Data for crystals that contain zinc: locating a given transverse speed of sound

A transverse speed of sound of 2.315 km/s, to within 0.040 km/s, is sought among 11 crystals that contain zinc. Each candidate in turn is calculated with PET-OMAD-S in UPET.

The search is guided by the mean atomic mass, known for all candidates and given below.

```
candidate      structure  mean atomic mass (u)
Zn4TeSe2S             Cm                 72.39
ZnCd3TeSe2S           Cm                 90.03
Mg2Zn3Te3Se2         R3m                 78.55
Zr4ZnAg             Cmmm                 89.69
ZnAl2Se4          spinel                 62.18
K2MgZnF6           Fm-3m                 28.19
Zn2CdSe3           I-4m2                 80.01
ZnSnAs2            I-42d                 83.48
ZnAu3         Cu3Au type                164.07
TiZn3         Cu3Au type                 61.00
Zn4S3O             P-43m                 46.71
```

For crystals that contain zinc, previous results indicate that the mean atomic mass and the transverse speed of sound tend to move in opposite directions, a higher mean atomic mass mostly accompanying a lower transverse speed of sound. The next candidate is chosen with this in mind.

Beginning with Zn2CdSe3, the result is 2.027 km/s. The value is too low. A crystal with a lower mean atomic mass is taken next, ZnAl2Se4 (62.18 u), and gives 2.725 km/s. Joining the last two results by a straight line gives a mean atomic mass of about 72.65 u for the target. Zn4TeSe2S, with 72.39 u, is the closest of those remaining and gives 2.300 km/s. Being within the tolerance, this crystal satisfies the search, and no further candidates are examined.